We had 15 crystals that contain ruthenium and wanted one with a density of 5.0 g/cm³, give or take 0.3 g/cm³. Each candidate took its own PBEsol calculation in SIESTA 5.4.2, one after the other.

The table below gave the mean atomic mass of each candidate, known before the search started.

| candidate | mean atomic mass (u) |
|---|---|
| CuRu (CsCl type) | 82.31 |
| RuOs (WC type) | 145.65 |
| Ni2RuSi6 (P-3m1) | 43.00 |
| RuSb2 (Pnnm) | 114.86 |
| TiRu3O8 (Immm) | 39.92 |
| Zn2Co2Ru2SiGe (P-4m2) | 68.94 |
| VRuSi (half-Heusler) | 60.03 |
| RuMo2Si6 (P-3m1) | 51.28 |
| Ta2NiRuSi2 (R-3m) | 96.31 |
| Ru3SnC (Pm-3m) | 86.79 |
| TiNbRu2 (P4/mmm) | 85.73 |
| AlRhRu (I4mm) | 76.99 |
| Ni2PtRu3 (Pmma) | 102.61 |
| RuGe (P2_13) | 86.85 |
| LaMnRuSi2 (I-4m2) | 70.22 |

We relied on a trend from earlier results for crystals that contain ruthenium: a higher mean atomic mass mostly came with a higher density.

The first candidate was LaMnRuSi2, and its density came out as 6.8 g/cm³.

With the result above the target, we chose VRuSi, which had a lower mean atomic mass at 60.03 u, and got 6.5 g/cm³.

The value was too high. Next came Ni2RuSi6, a crystal with a lower mean atomic mass (43.00 u), and it gave 5.2 g/cm³.

Ni2RuSi6 met the target with 5.2 g/cm³, after three runs.